**Looking for a target Debye temperature among crystals of space group P-43m that contain nitrogen**

Take 10 crystals of space group P-43m that contain nitrogen. We're looking for a Debye temperature of 1174.4 K, to within 40.0 K. We compute one candidate at a time, with PBE in VASP 6.6.1.

The table below shows the mean nearest-neighbour distance for each candidate. We have these from earlier calculations.

| candidate | mean nearest-neighbour distance (Å) |
|---|---|
| InB3N4 | 1.717 |
| B4PN3 | 1.670 |
| B4P3N | 1.796 |
| AlB3N4 | 1.646 |
| GaIn3N4 | 2.068 |
| In4P3N | 2.380 |
| Mg4HfN4 | 2.118 |
| Ga4P3N | 2.185 |
| LiZnN | 2.158 |
| Al4P3N | 2.138 |

Earlier results for crystals of space group P-43m that contain nitrogen show a pattern. Those with a larger mean nearest-neighbour distance mostly have a lower Debye temperature. We use that to pick the next candidate.

Start with AlB3N4. It comes out at 1436.0 K.

That's above the target. We go for a larger mean nearest-neighbour distance: B4P3N, with 1.796 Å. Result: 1162.2 K.

1162.2 K for B4P3N. That's close enough to 1174.4 K, and we stop after two runs.